### Screening crystals of space group P-3m1 by longitudinal speed of sound

The question is which of 9 crystals of space group P-3m1 reaches a longitudinal speed of sound of 3.52 km/s, within 0.10 km/s. I compute the candidates one by one with PET-OMat-S in UPET 0.3.1.

Below, the candidates are listed with their known mean atomic mass.

```
candidate  mean atomic mass (u)
Mg3Sb2                       63
Ti4Cr2CN                     40
VCrBi2                      130
Pb3SeS2                     127
Ti3Al2Mo                     49
PtRu4                       120
CrCuTe2                      93
HfTi2N3                      53
CeAg2As2                    101
```

In earlier results for crystals of space group P-3m1, the longitudinal speed of sound mostly falls as the mean atomic mass rises, so a higher mean atomic mass points to a lower longitudinal speed of sound. I picked candidates on that basis.

CeAg2As2 comes first, and its longitudinal speed of sound is 3.95 km/s.

That is too high, so I take a crystal with a higher mean atomic mass next: PtRu4, with 120 u. It gives 5.52 km/s.

Contrary to the rule of thumb, PtRu4 took the value further from the target. The mean atomic mass clearly does not decide everything, and I go on. To bring the value down, I pick VCrBi2, with a higher mean atomic mass (130 u), and get 3.47 km/s.

This is the crystal I was looking for.